We search 10 crystals of space group R32 for a minimum direct gap of 2.427 eV, allowing 0.100 eV. One candidate at a time is calculated with r2SCAN+rVV10 in VASP. Previous calculations supply the formation energy for all candidates. They are collected in the following table.

```
candidate  formation energy (eV/atom)
Sc2PbB2O7                       −2.83
SrSc2B2O7                       −3.21
Al6AsN5                         −0.86
BaSc2B2O7                       −3.21
Ga6AsN5                         −0.13
B3AsN2                          −0.60
B3PN2                           −0.73
Sc5BN6                          −1.77
B3SbN2                          −0.41
B6AsN5                          −0.79
```

Earlier results for crystals of space group R32 show that those with a higher formation energy mostly have a smaller minimum direct gap. This guides the choice of the next candidate. First comes Ga6AsN5, whose minimum direct gap is 0.330 eV. The result is too low. With a lower formation energy of −1.77 eV/atom, Sc5BN6 is next and gives 2.442 eV. The match is within the tolerance, so the search over crystals is complete.